**Thickness of a film with (110) faces as a handle on the band gap of AlSb (zinc blende)**

Let's find, for AlSb (zinc blende), the thickness of a film with (110) faces at which the band gap is 0.494 eV, allowing 0.020 eV either way. The calculations are done with PBEsol in PySCF. Our options for the calculation are 6.5, 10.9, 15.2 and 19.6 Å. Any answer has to be one of these.

Our first run is at 6.5 Å, and it returns 0.000 eV. Look at where we started: an end of the range, and the value was already too low. Only one direction is left, so we go to 15.2 Å, which gives 0.389 eV. Since the step was in the right direction but too small, 19.6 Å is next, and it gives 0.492 eV. Here the result is inside the tolerance, and the search is done after three runs.